### Finding the pressure that gives GeSn2C (P-4m2) a chosen maximum zone-centre phonon frequency without LO shift

The question here is at which pressure the maximum zone-centre phonon frequency without LO shift of GeSn2C (P-4m2) reaches 480.91 cm⁻¹, within 3.00 cm⁻¹. We answer it with PBEsol calculations in the unnamed plane-wave code. The list of possible settings is short: 0, 2, 4 and 6 GPa. Nothing outside that list can be run.

Starting at 0 GPa, we get 474.59 cm⁻¹. Since the first run sat at one end of the range and its value was already too low, there is only one direction left to go. So we move to 2 GPa, which gives 488.15 cm⁻¹. So the search ends without a setting that works. The results for 0 GPa and 2 GPa sit on either side of 480.91 cm⁻¹, and each is outside the tolerance. Of the two, 0 GPa comes closest, with 474.59 cm⁻¹. Drawing a straight line between them, we would reach the target at roughly 0.9 GPa.